Screening crystals that contain lithium for a target density

I am looking for a crystal among 8 crystals that contain lithium whose density is 4.0 g/cm³, give or take 0.1 g/cm³. Each candidate is calculated separately with PBE in ABINIT 10.8.3.

For each candidate I already have the mean atomic mass:

```json
[
  {"candidate": "LiBr (rock salt)", "mean atomic mass (u)": 43.4},
  {"candidate": "Li4AgBr5 (I4/mmm)", "mean atomic mass (u)": 53.5},
  {"candidate": "LiBiO2 (R-3m)", "mean atomic mass (u)": 62.0},
  {"candidate": "LiMgVO4 (Cmcm)", "mean atomic mass (u)": 20.9},
  {"candidate": "CaLiAlF6 (P-31c)", "mean atomic mass (u)": 20.9},
  {"candidate": "Li2Se (antifluorite)", "mean atomic mass (u)": 31.0},
  {"candidate": "Li6BrClO2 (P4/mmm)", "mean atomic mass (u)": 18.9},
  {"candidate": "Li5TaO5 (C2/m)", "mean atomic mass (u)": 26.9}
]
```

For crystals that contain lithium, earlier results link a higher mean atomic mass to a higher density in most cases. That guided which candidate I took.

For Li6BrClO2, the first candidate, I get 2.6 g/cm³.

The value lies below the target, which points to a higher mean atomic mass. The next candidate is Li2Se, with 31.0 u, and it yields 2.8 g/cm³.

Since the result is below the target, I picked a crystal with a higher mean atomic mass: LiBr, at 43.4 u. It gives 3.4 g/cm³.

A straight line through the last two points gives a target mean atomic mass of roughly 55.8 u. Among those left, Li4AgBr5 is closest at 53.5 u, and its result is 4.0 g/cm³.

This crystal meets the criterion, so I stopped after four runs.